The search covers 11 crystals of space group I-42m and seeks a band gap of 1.861 eV, within 0.100 eV. The band gap of each candidate is calculated separately with PBE in GPAW 26.7.0. The geometries had been optimized with PBEsol prior to the calculations reported here. The candidates and their known mean atomic mass are listed in the table below.

| candidate | mean atomic mass (u) |
|---|---|
| Sc2ZrPbO6 | 48 |
| ZnGa2S4 | 48 |
| CdCu2SnTe4 | 109 |
| Al4Ga4Sb6PN | 73 |
| BaSc2ZrO6 | 41 |
| BaCaTi2O6 | 37 |
| TiCu4S4 | 48 |
| LiHf2SbO6 | 58 |
| Al4Bi2SbP | 85 |
| ZnAu2GeS4 | 83 |
| KScTi2O6 | 28 |

Within crystals of space group I-42m, earlier results link a higher mean atomic mass to a smaller value of band gap in most cases. The candidates are chosen accordingly.

The first candidate is ZnGa2S4, with a band gap of 2.072 eV.

This result is too high, so the next candidate has a higher mean atomic mass: LiHf2SbO6, with 58 u. It gives 1.843 eV.

This crystal fulfils the condition, which concludes the search.